The question addressed here is which of 10 crystals that contain bismuth reaches a minimum direct gap of 1.61 eV, allowing a deviation of 0.10 eV. Candidates were calculated singly with HSE06@PBE in GPAW. The crystal structures used here had previously been relaxed with PBE+D3(BJ).

The following table gives the previously known mean atomic mass for every candidate.

<table>
<tr><th>candidate</th><th>mean atomic mass (u)</th></tr>
<tr><td>BiF5 (I4/m)</td><td>50.7</td></tr>
<tr><td>Bi4Sb2Te9 (C2/m)</td><td>148.5</td></tr>
<tr><td>BiSBr (Pnma)</td><td>107.0</td></tr>
<tr><td>BiBrO (P4/nmm)</td><td>101.6</td></tr>
<tr><td>BiSbSe3 (Pnma)</td><td>113.5</td></tr>
<tr><td>Bi3SbTe5Se (Pm)</td><td>146.6</td></tr>
<tr><td>AgBiTeSe (R3m)</td><td>130.9</td></tr>
<tr><td>GaInBiCl (P6_3mc)</td><td>107.2</td></tr>
<tr><td>BiI3 (R-3)</td><td>147.4</td></tr>
<tr><td>Bi3SbTe6 (Cm)</td><td>151.4</td></tr>
</table>

Earlier results for crystals that contain bismuth show that those with a higher mean atomic mass mostly have a smaller minimum direct gap. This tendency guides the choice of the next candidate.

For GaInBiCl, the first candidate, the calculated minimum direct gap is 0.19 eV. To raise the result, a candidate with a lower mean atomic mass is needed. BiF5, at 50.7 u, gives 4.18 eV. To lower the result, a candidate with a higher mean atomic mass is needed. BiSBr, at 107.0 u, gives 2.76 eV. No untried candidate has a mean atomic mass in the range from 107.0 u to 107.2 u, which is where the results so far and the guiding rule place the wanted crystal. The search therefore stops here. The nearest value obtained was 2.76 eV, for BiSBr.